Finding the biaxial strain in the (001) plane that gives NaZnF3 (Pnma) a chosen minimum direct gap

At which biaxial strain in the (001) plane does the minimum direct gap of NaZnF3 (Pnma) reach 3.61 eV, within 0.01 eV? We answer this with PBEsol calculations in GPAW. We can run the calculation only at -3, -1.5, 0, +1.5 and +3 %.

The search opens with a run at 0 %. It yields 3.70 eV.
We are above the target but cannot yet tell which way to move, so we calculate at +3 % as well. This gives 3.60 eV.
After two runs, the setting +3 % yields 3.60 eV and so meets the target.